The question is at which biaxial strain in the (0001) plane the density of Si4SnC5 (P3m1) reaches 4.10 g/cm³, within 0.01 g/cm³. Calculations with GFN1-xTB in tblite answer it. Calculations can be performed at -0.8, 0, +0.8 and +1.6 % and at no other setting.

The search starts at +1.6 %. The result is 4.04 g/cm³.

The last result was too low. It follows from physics that stretching a crystal usually lowers its density. The search accordingly proceeds to +0.8 %. The run gives 4.10 g/cm³.

This matches the target of 4.10 g/cm³ closely enough. The search ends.